Setting pressure to obtain a target minimum optical phonon frequency for InAg3 (Cu3Au type)

Runs with PBEsol in SIESTA 5.4.2 were made to find the pressure at which InAg3 (Cu3Au type) had a minimum optical phonon frequency of 102.71 cm⁻¹, within 2.00 cm⁻¹. Only the settings 0, 5, 10, 15 and 20 GPa were available for the runs.

Starting at 20 GPa, the calculated value was 143.80 cm⁻¹. A value that was too high came from the first run, which had used the setting at the end of the range. The search therefore continued with 10 GPa on the only side left, and this run gave 125.45 cm⁻¹. Following a straight line through the last two points, the target was expected at about -2.4 GPa. The next run, at 0 GPa, gave 103.43 cm⁻¹. This met the target: at 0 GPa the value was 103.43 cm⁻¹, after three runs in total.